Among 9 crystals of space group Pnnm, we look for a lattice thermal conductivity at 300 K of 79 W/(m K). Anything within 1 W/(m K) will do. The lattice thermal conductivity at 300 K comes from PBEsol calculations in VASP 6.6.1, done for one candidate after another.

From earlier calculations, we have the following values of transverse speed of sound.

| candidate | transverse speed of sound (km/s) |
|---|---|
| FeSe2 | 3.7 |
| RuSe2 | 3.3 |
| FeP2 | 5.6 |
| FeAs2 | 4.0 |
| OsP2 | 4.1 |
| RuP2 | 4.8 |
| OsAs2 | 3.4 |
| RuAs2 | 3.7 |
| OsSe2 | 3.0 |

For crystals of space group Pnnm, past results show a trend. When the transverse speed of sound is higher, the lattice thermal conductivity at 300 K is mostly higher as well. We let this guide the search. The first candidate is RuAs2. Its lattice thermal conductivity at 300 K comes out at 36 W/(m K). With the result below the target, the search moved to FeP2, whose transverse speed of sound is higher at 5.6 km/s, and obtained 79 W/(m K). That is our crystal. In total we made two runs.